**On the pressure required for a prescribed minimum direct gap of Cs2SnCl6 (Fm-3m)**

Using VASP at the r2SCAN level, we search for the pressure at which the minimum direct gap of Cs2SnCl6 (Fm-3m) equals 3.14 eV within 0.01 eV. In the present work, only the settings 0, 0.5, 1 and 2 GPa were accessible to calculation.

At 0 GPa, the first result is 3.20 eV. A result that is too high at the outermost setting leaves only one direction open. The subsequent run therefore used 1 GPa, for which the value was 3.10 eV. The straight line through the preceding two runs meets the target at roughly 0.60 GPa. At the nearest available setting, 0.5 GPa, the result is 3.15 eV. This falls within the tolerance, and the search is accordingly concluded.